The aim here is to find the biaxial strain in the (001) plane at which NbMoN2 (Cm) attains an in-plane stress of -12.392 GPa, to within 1.000 GPa. The answer comes from calculations with PET-MAD-S 1.6, run in UPET 0.3.1. Calculations are available only at the following settings: -2, -1, +1 and +2 %.

The search begins at +2 %, where the result is 11.894 GPa. It is well established that more stretching needs more tensile stress. As the current result was too high, the setting -1 % was the sensible next choice, and it returned -6.397 GPa. Drawing a straight line through the last two points places the target near -2.0 %. The run is made at -2 %, the nearest possible setting, and returns -13.020 GPa. The value is acceptably close to -12.392 GPa, and no further runs are required.

Taken together, the runs described above are set out in the table that follows, in chronological order.

| strain (%) | in-plane stress (GPa) |
|---|---|
| 2 | 11.894 |
| -1 | -6.397 |
| -2 | -13.020 |